The question is at which share of Al replaced by In the lattice parameter c of AlFeCo2 (Heusler) reaches 5.8381 Å, within 0.0100 Å. Calculations with PBEsol in the unnamed code answer it. The set of accessible settings is limited to 0, 33.3, 66.7 and 100 %.

The first setting is 0 %. It yields 5.6325 Å. Step one took the extreme setting. The value came out too low. This leaves settings on a single side. 66.7 % is chosen next. The result is 5.8339 Å. The target of 5.8381 Å is met within the tolerance. The search stops here.